Adjusting biaxial strain in the (001) plane to reach a target strain normal to the plane for TaFeSb (half-Heusler)

Goal: a strain normal to the plane of −0.32 % for TaFeSb (half-Heusler), within 0.06 %, by adjusting the biaxial strain in the (001) plane. All runs use PET-OMat-S in UPET. Calculations can be run at -1, -0.5, +0.5 and +1 %, but not at values in between or beyond these.

Starting at −0.5 %, I get 0.29 %. At this point the result was too high. It is known that a crystal that is stretched in a plane usually gets thinner across it, so the next run used +0.5 % and gave −0.34 %. That is within the tolerance, so the search stops here.